At what biaxial strain in the (10-10) plane does the in-plane stress of Zn5CdSeS5 (P3m1) come to 1.771 GPa, within 0.200 GPa? This is settled by calculations with VASP using PBE. Because runs can be performed only at -1.6, -0.8, +0.8 and +1.6 %, the discussion that follows is confined to these settings.

A calculation at +0.8 % provides the starting value of 0.908 GPa. The result so far was too low, and since more stretching needs more tensile stress, the next run used +1.6 %, which gave 1.789 GPa. This lies within the tolerance, and the search ended there.